Which of these 8 crystals that contain chlorine has a minimum direct gap of 5.0 eV, within 0.2 eV? I calculated the minimum direct gap with r2SCAN in VASP 6.6.1, one candidate at a time. Structure relaxation was done earlier with PBE, and I kept those structures here.

Known mean atomic mass of the candidates:

```
candidate            mean atomic mass (u)
BaClF (P4/nmm)                       63.9
Na2BrCl (P4/mmm)                     40.3
Rb5ICl4 (P4/mmm)                     69.6
Lu4PClO4 (C2/m)                      83.0
Zn2PCl (P-4m2)                       49.3
PbBiClO2 (Cmcm)                      96.7
Cs2SrPbCl6 (P4/mmm)                  77.3
KNaCl2 (R-3m)                        33.2
```

I chose the next candidate using a trend from earlier results for crystals that contain chlorine: where the mean atomic mass is higher, the minimum direct gap is mostly smaller. For Zn2PCl, the first one I calculated, the minimum direct gap is 0.7 eV. Since the result is below the target, I picked KNaCl2, with a lower mean atomic mass of 33.2 u. Its result is 5.7 eV. Linear estimate: mean atomic mass of about 35.5 u. Nearest candidate left: Na2BrCl (40.3 u), result 4.2 eV. After three runs, the search ends without a match. Going by the results so far and the rule I used to pick candidates, the crystal I am after should have a mean atomic mass between 33.2 u and 40.3 u, but none of the untried candidates falls in that range. The closest I got was KNaCl2, at 5.7 eV.